## Tuning the linear thermal expansion coefficient at 300 K of GaSb (zinc blende) by share of Ga replaced by Al

This search varies the share of Ga replaced by Al for GaSb (zinc blende). The target is a linear thermal expansion coefficient at 300 K of 5.9 ×10⁻⁶/K, give or take 0.1 ×10⁻⁶/K. The calculations use PBEsol in VASP. Calculations can be done for 0, 25, 50, 75 and 100 % and for no other setting.

The first run, at 100 %, gives 3.9 ×10⁻⁶/K. The first run sat at the edge of the available settings. Its value came out too low. All remaining candidates lie on one side, and 75 % is next. It yields 4.6 ×10⁻⁶/K. Drawing a straight line through the last two results gives about 29 %. The nearest setting we can use is 25 %. There the value is 5.8 ×10⁻⁶/K. This is close enough to the target of 5.9 ×10⁻⁶/K. The search is complete.